We search for the biaxial strain in the (110) plane at which the mean nearest-neighbour distance of ZnHg4Te5 (I-4m2) reaches 2.826 Å within 0.001 Å, computing each run with AM05 in SIESTA 5.4.2. The setup permits runs at 0, +0.75, +1.5 and +2.25 %. No intermediate or further settings enter the calculation.

At 0 %, the first calculation yields 2.811 Å. So far the value is too low. We know that stretching a crystal usually moves its atoms apart. The next run therefore uses +0.75 % and returns 2.816 Å. Drawing a straight line through the last two results, we expect the target at about +2.25 %. The run at +2.25 %, the nearest setting, yields 2.826 Å. With this result inside the tolerance around the target of 2.826 Å, the search concludes after three runs.